Screening crystals that contain zinc for a given value of effective electron mass

The task is to find, among 11 crystals that contain zinc, a crystal whose effective electron mass lies within 0.020 mₑ of 0.337 mₑ. Candidates are calculated one after the other with PBE in VASP.

For each candidate, the band gap is already known from earlier calculations and is given below.

| candidate | structure | band gap (eV) |
|---|---|---|
| Zn2Cd4Se3S3 | P3m1 | 0.59 |
| MgZn3Cd2O6 | C2 | 0.55 |
| MgZn4Se5 | R3m | 1.28 |
| Zn2CdS3 | P3m1 | 1.39 |
| Ca3ZnF8 | Cmmm | 5.12 |
| Zn3CdTe2Se2 | P-4m2 | 0.69 |
| ZnCd3Te2Se2 | Cm | 0.40 |
| K2Zn3P2Cl2 | Ima2 | 2.22 |
| MgZn3F8 | Immm | 3.98 |
| Zn5Te2SeS2 | I-4m2 | 0.91 |
| Mg3ZnSi2O8 | R-3m | 3.52 |

Since earlier results for crystals that contain zinc show a larger band gap mostly going with a larger effective electron mass, the band gap is used to guide the choice.

The search starts with MgZn3Cd2O6, which gives an effective electron mass of 0.124 mₑ.

With the value too low, a candidate with a larger band gap follows. K2Zn3P2Cl2, whose band gap is 2.22 eV, gives 0.327 mₑ.

This crystal is the one that was looked for, and the search ends after two runs.